# Search over biaxial strain in its plane for a target minimum direct gap of NiO2 (single layer)

To find out which biaxial strain in its plane brought the minimum direct gap of NiO2 (single layer) to 1.448 eV (within 0.007 eV), I did a series of calculations in Quantum ESPRESSO with PBEsol. The set of settings open to calculation was -1.5, 0, +1.5 and +3 %, and nothing else.

My first run was at 0 %. It gave 1.543 eV. This was too high. With only one result I could not tell which way to move, so the second run was at +3 %, giving 1.451 eV. With that run inside the tolerance, the search was complete after two runs.